The question is at which biaxial strain in the (0001) plane the density of states near the Fermi level of WSnSe4 (P-6m2) reaches 0.349 states/eV per atom, within 0.008 states/eV per atom. Calculations with rev-vdW-DF2 in VASP provide the answer. Calculations are available only at -2.4, -1.2, 0, +1.2 and +2.4 %, so the search is confined to these settings.

The value obtained at 0 %, the starting point, is 0.331 states/eV per atom.
To learn how the value responds, a second run at +1.2 % follows the first, too low, result. It gives 0.302 states/eV per atom.
From the last two runs, a linear estimate puts the target at roughly -0.7 %. The closest setting that can be used is -1.2 %, where the value is 0.369 states/eV per atom.
The neighbouring settings -1.2 % and 0 % enclose the target of 0.349 states/eV per atom, yet both results miss it by more than the tolerance. The best available choice is therefore 0 %, which gives 0.331 states/eV per atom. A straight line between the two results meets the target near -0.6 %.

In the table below, the runs described above appear in the sequence in which they were performed.

```
strain (%),DOS within 0.2 eV of the Fermi level (states/eV per atom)
0,0.331
1.2,0.302
-1.2,0.369
```